Among 12 crystals that contain silver, the one with a maximum zone-centre phonon frequency without LO shift of 171 cm⁻¹, within 10 cm⁻¹, is sought. The maximum zone-centre phonon frequency without LO shift is calculated for one candidate at a time, with PBEsol in the unnamed plane-wave code.

Values of mean nearest-neighbour distance from earlier calculations are available for all candidates. They are shown here.

```
candidate   structure  mean nearest-neighbour distance (Å)
Li3Ag5O4         C2/m                                 1.90
Na2Ag3Cl5        C2/m                                 2.73
In2CuAgS4         I-4                                 2.36
Zn2GaAgTe4      I-42m                                 2.64
Al3CoAg          P3m1                                 2.47
Ba6InAg         P-6m2                                 3.64
Ag3Sn            Pmmn                                 2.92
Al3NiAg2       P4/mmm                                 2.62
Ga3Ag2          P-3m1                                 2.64
CoCu2Ag         P-6m2                                 2.52
AlNi2AgTe4      I-42m                                 2.51
AlAgS2          I-42d                                 2.32
```

Earlier results are available for crystals that contain silver. They show that those with a larger mean nearest-neighbour distance mostly have a lower maximum zone-centre phonon frequency without LO shift, and the candidates are chosen accordingly.

For CoCu2Ag, taken first, a maximum zone-centre phonon frequency without LO shift of 266 cm⁻¹ is found. Too high a value is found. Next comes Na2Ag3Cl5, whose mean nearest-neighbour distance is larger, at 2.73 Å. The result is 198 cm⁻¹. The last two results are joined by a straight line. It meets the target near a mean nearest-neighbour distance of 2.81 Å. So Ag3Sn is taken, at 2.92 Å, and gives 162 cm⁻¹. The target of 171 cm⁻¹ is met by this crystal. The search stops here.